## Effect of pressure on the volume per atom of Pb2TeSe (R-3m)

Calculations with AM05 in SIESTA locate the pressure that brings the volume per atom of Pb2TeSe (R-3m) to 30.78 Å³, within 0.10 Å³. Values exist only at 0, 0.5, 1 and 2 GPa, with no intermediate settings.

The search starts at 0 GPa, with 31.71 Å³.
The result is too high, and because pressure lowers the volume per atom, the correction points toward 1 GPa. The run there gives 31.07 Å³.
The last step went the right way but not far enough, so 2 GPa is next, giving 30.48 Å³.
The target of 30.78 Å³ falls between the results of the neighbouring settings 1 GPa and 2 GPa, and the search ends without a setting that meets it. Linear interpolation suggests about 1.49 GPa. Of the two, 1 GPa is closer, with 31.07 Å³.